Matching a required minimum direct gap within crystals that contain barium

This memo covers a search through 14 crystals that contain barium for a minimum direct gap of 4.1 eV, with a tolerance of 0.2 eV. I run PBEsol calculations in the unnamed plane-wave code on one candidate at a time.

For each candidate, the formation energy is known from earlier calculations:

```
candidate   structure  formation energy (eV/atom)
BaSrHfPbO6       Pmm2                      −2.559
BaWO4          I4_1/a                      −2.700
Ba2ZrPbO6       Fm-3m                      −2.584
Ba2AlSbO6      P4/mmm                      −2.498
BaSrZrTiO6     P4_2/m                      −3.295
BaHfSn2O7        Imma                      −2.362
Ba2ZnH6        I4/mmm                      −0.432
Ba4ClF7            Pm                      −3.662
BaNiO2           Cmcm                      −1.884
BaZrAl2O6         R32                      −2.978
Ba2NbBiO6        Amm2                      −2.452
Ba2MgS3         P-3m1                      −1.831
Ba3ZrTi2O9     P4/mmm                      −3.259
BaCu2S2        I4/mmm                      −1.011
```

Earlier results for crystals that contain barium show that those with a higher formation energy mostly have a smaller minimum direct gap. This relation guides the choice among the candidates.

The first calculation, for BaHfSn2O7, gives a minimum direct gap of 2.2 eV. That is too low, so the next candidate should have a lower formation energy. I chose BaSrZrTiO6, whose formation energy is −3.295 eV/atom. It gives 2.5 eV. Since the result is below the target, I picked a crystal with a lower formation energy: Ba4ClF7, at −3.662 eV/atom. It gives 6.0 eV. Search status: ended without a candidate. The guiding rule, applied to the results so far, places the wanted formation energy between −3.662 eV/atom and −3.295 eV/atom. None of the candidates I have not yet tried lies in that window. For reference, the closest value I obtained was 2.5 eV, for BaSrZrTiO6.